# Screening crystals that contain oxygen for a target minimum direct gap

The question was which of these 11 crystals that contain oxygen has a minimum direct gap of 6.5 eV, give or take 0.2 eV. I ran the candidates one by one with evGW0@PBEsol in VASP. Before these runs, the structures were relaxed with a different method, HSE06. For guidance I used the mean atomic mass, which is known for all of them:

| candidate | mean atomic mass (u) |
|---|---|
| Na2InH4ClO4 (P4/nmm) | 22.02 |
| ScAgO2 (P6_3/mmc) | 46.21 |
| Li8ZrSnO8 (Amm2) | 21.86 |
| Li8TiSnO8 (Amm2) | 19.45 |
| WO3 (P6/mmm) | 57.96 |
| Ba2NbGaO6 (P4/mmm) | 53.33 |
| InAgO2 (P6_3/mmc) | 63.67 |
| Li8GeSnO8 (Amm2) | 20.83 |
| Li8SiSnO8 (Amm2) | 18.35 |
| Ba2TiSnO6 (P4mm) | 53.72 |
| LaInAu2O4 (C2/m) | 88.96 |

For crystals that contain oxygen, earlier results show a clear trend. A higher mean atomic mass usually means a smaller minimum direct gap. So I picked candidates with that in mind.

1. First up was Ba2NbGaO6. The result was 3.1 eV.
2. Too low. Next was Li8SiSnO8, with a lower mean atomic mass of 18.35 u. The result was 6.5 eV.

This one fits, so I stopped here.